**Selecting a crystal by band gap from a set of crystals that contain nitrogen**

In this exercise we search among 11 crystals that contain nitrogen for one whose band gap is 4.874 eV within 0.100 eV. Each candidate is calculated in turn with r2SCAN+D4 in the unnamed plane-wave code.

For each candidate, the mean nearest-neighbour distance has been calculated before, and we gather these values in the table below.

```
candidate          mean nearest-neighbour distance (Å)
AlGa2AsN4 (P-4m2)                                1.953
Al3InN4 (P-43m)                                  1.933
AlB3N4 (Imm2)                                    1.495
In4CN2O (I-42m)                                  2.164
GaN (zinc blende)                                1.941
AlB2N3 (P-6m2)                                   1.585
B2PN (Pmn2_1)                                    1.677
AlGa4InN6 (R3)                                   1.932
SiC2N4 (Pn-3m)                                   1.267
GaBSbN (P-6m2)                                   2.009
B3P2N (Cmc2_1)                                   1.711
```

Earlier results for crystals that contain nitrogen show that mean nearest-neighbour distance and band gap mostly move in opposite directions, so that a larger mean nearest-neighbour distance tends to go with a smaller value of band gap. We use this to guide the choice among the candidates.

We start with B2PN, for which the calculation gives 0.533 eV.

That falls short, so we pick a candidate with a smaller mean nearest-neighbour distance, namely SiC2N4 (1.267 Å), which yields 4.827 eV.

We have therefore found the crystal we were looking for, after two runs in total.